I look among 14 crystals of space group Cmc2_1 that contain oxygen for one with a volume per atom of 12.882 Å³, to within 0.200 Å³. Each candidate is calculated in turn with MACE-MPA-0 in MACE 0.3.16.

For all candidates the mean atomic mass is known beforehand, as listed here:

```json
[
  {"candidate": "MgZn3O4", "mean atomic mass (u)": 36},
  {"candidate": "Sc2TiO5", "mean atomic mass (u)": 27},
  {"candidate": "Sc2SiO5", "mean atomic mass (u)": 25},
  {"candidate": "Mg3Ti2O7", "mean atomic mass (u)": 23},
  {"candidate": "Sc2NbO5", "mean atomic mass (u)": 33},
  {"candidate": "Li2PbO3", "mean atomic mass (u)": 45},
  {"candidate": "Sc2HfO5", "mean atomic mass (u)": 44},
  {"candidate": "Mg3Zr2O7", "mean atomic mass (u)": 31},
  {"candidate": "Ge3N2O3", "mean atomic mass (u)": 37},
  {"candidate": "TaTlO4", "mean atomic mass (u)": 75},
  {"candidate": "Li2GeO3", "mean atomic mass (u)": 22},
  {"candidate": "Zn2CdO3", "mean atomic mass (u)": 49},
  {"candidate": "Mg3Ge2O7", "mean atomic mass (u)": 28},
  {"candidate": "Si3N2O3", "mean atomic mass (u)": 20}
]
```

Earlier results for crystals of space group Cmc2_1 that contain oxygen show that those with a higher mean atomic mass mostly have a larger volume per atom. I use this to choose the next candidate. I begin with Sc2NbO5 and get 13.429 Å³. That is above the target. I move to a lower mean atomic mass and take Sc2TiO5 (27 u), which gives 12.830 Å³. This is the crystal sought. Search finished after two runs.